At what biaxial strain in the (0001) plane would the mean nearest-neighbour distance of Sc3GaO6 (R3) reach 2.014 Å, within 0.001 Å? Calculations with PBEsol in VASP were used to find out. Only a fixed set of settings was available for the simulations: -0.5, 0, +0.5 and +1 %.

At 0 %, the starting point, the result was 2.009 Å.

The value so far was too low. Since stretching a crystal usually moves its atoms apart, the next run used +0.5 %, which gave 2.014 Å. This result fell within the tolerance, so no further runs were needed. In all, the search took two runs.